Selecting from crystals of space group Cm that contain arsenic by formation energy

Calculations with PET-OMat-S in UPET 0.3.1 are used to find which of 11 crystals of space group Cm that contain arsenic has a formation energy of −0.207 eV/atom to within 0.010 eV/atom, treating one candidate at a time. The following table gives, for each candidate, the volume per atom taken from earlier calculations.

| candidate | volume per atom (Å³) |
|---|---|
| Ga4SbAs2P | 24.5 |
| AlIn6Sb2As5 | 30.5 |
| Al6AsN5 | 12.3 |
| Y2In3BAs6 | 26.8 |
| Al6As5P | 23.1 |
| HfMoAs4 | 18.5 |
| Al2Ga3Sb3As2 | 27.4 |
| AlBSbAs | 21.3 |
| Al5As2P3 | 21.9 |
| In4AsP3 | 27.2 |
| Ga2In2As3P | 26.0 |

Earlier results for crystals of space group Cm that contain arsenic show that those with a larger volume per atom mostly have a higher formation energy. This guides the choice of candidates. Beginning with Ga4SbAs2P, the calculation yields a formation energy of −0.273 eV/atom. The result lies below the target. Moving to a larger volume per atom, the next candidate is Ga2In2As3P (26.0 Å³), which gives −0.250 eV/atom. A linear estimate through the last two points indicates a volume per atom of about 28.8 Å³ for the target. The remaining candidate nearest to this is Al2Ga3Sb3As2, at 27.4 Å³, which gives −0.229 eV/atom. On a linear estimate from the last two results, the target corresponds to a volume per atom of about 28.9 Å³. The nearest remaining candidate is AlIn6Sb2As5, with 30.5 Å³. It gives −0.208 eV/atom. This satisfies the tolerance, so the crystal is the one sought. The search required four runs in total.